Using PET-OMat-S in UPET, I vary the biaxial strain in the (100) plane until the volume per atom of Nb4AlN5 (C2/m) is 10.225 Å³ to within 0.020 Å³. My runs have to be done at one of -3, -2, -1 and 0 %.

First setting tried: -2 %. Result: 10.330 Å³.

The current value is too high, and stretching a crystal usually gives it more volume. That points me to -3 %, which came out at 10.226 Å³.

That matches 10.225 Å³ within tolerance. Done.